The question is which of 11 films that contain oxygen has an ionisation energy of 4.98 eV, within 0.09 eV. The ionisation energy was calculated for one candidate at a time, with PBEsol in the unnamed plane-wave code. From earlier calculations, the mean nearest-neighbour distance is already available for all candidates:

| candidate | crystal structure | film | mean nearest-neighbour distance (Å) |
|---|---|---|---|
| InCuO2(11-20) | R3m | 6.9 Å | 1.95 |
| TiWO5(100) | Pmn2_1 | 7.6 Å | 1.78 |
| Ag2O(111) | Pn-3m | 13.6 Å | 2.04 |
| Sr2ZrTiO6(100) | I4/m | 5.6 Å | 2.00 |
| YTaO4(110) | C2/c | 14.2 Å | 1.96 |
| ScVO4(001) | I4_1/a | 7.9 Å | 1.78 |
| W2CO(11-20) | P3m1 | 7.3 Å | 2.01 |
| SrZnO2(010) | Pnma | 8.3 Å | 2.02 |
| SrSO3(010) | P2_1/m | 15.7 Å | 1.74 |
| ScGaO3(11-20) | R3c | 7.7 Å | 1.90 |
| Zr5Si5Se4O16(001) | – | 13 Å, Se at the surface | 1.82 |

Among films that contain oxygen, a larger mean nearest-neighbour distance has generally gone together with a lower ionisation energy in earlier results. The selection here is guided accordingly. The first candidate is ScVO4(001), with a calculated ionisation energy of 7.78 eV. That is too high, so the next candidate should have a larger mean nearest-neighbour distance: Ag2O(111), at 2.04 Å. It gave 4.94 eV. This is the crystal in question, and the search ends after two runs.